The goal is the biaxial strain in the (0001) plane at which Cd8Te3Se4S (P3m1) has a volume per atom of 29.627 Å³, to within 0.030 Å³. Each run uses PET-OMAD-S in UPET 0.3.1. Calculations can be done for -1, -0.5, 0, +0.5 and +1 % and for no other setting.

The first run, at 0 %, gives 29.897 Å³. The result is too high, and stretching a crystal usually gives it more volume. So −0.5 % is the next setting. It yields 29.726 Å³. A straight line through the last two results points to −0.79 %. The nearest setting we can use is −1 %. It gives 29.556 Å³. Between −1 % and −0.5 % there is no further setting to try. Their results enclose 29.627 Å³ but lie outside the tolerance. −1 % comes closest, with 29.556 Å³. Interpolating gives roughly −0.79 %.